Which of 10 crystals of space group R3m has a bulk modulus of 66.54 GPa, within 3.00 GPa? Candidates are calculated one after another with PBEsol in the unnamed plane-wave code.

From previous calculations, the mean nearest-neighbour distance is available for each candidate. These values are given below.

| candidate | mean nearest-neighbour distance (Å) |
|---|---|
| ZnBe3SeS3 | 2.146 |
| GaIn6P7 | 2.502 |
| Ga4In3P7 | 2.393 |
| HfVN2 | 1.981 |
| GaIn3N4 | 2.073 |
| Mg2Zn2TeSe3 | 2.518 |
| Cu3AgGe4P4S4 | 2.241 |
| MgBe3SeS3 | 2.162 |
| Ga2In3As3P2 | 2.490 |
| Al8As4P3N | 2.254 |

Earlier results for crystals of space group R3m show that those with a larger mean nearest-neighbour distance mostly have a lower bulk modulus. This is used to guide the choice of candidates. A bulk modulus of 82.97 GPa is obtained for Al8As4P3N, the first candidate. This is too high, so a crystal with a larger mean nearest-neighbour distance is taken next: Ga2In3As3P2, with 2.490 Å. It gives 63.61 GPa. The search among the crystals ends here, since this one fulfils the condition.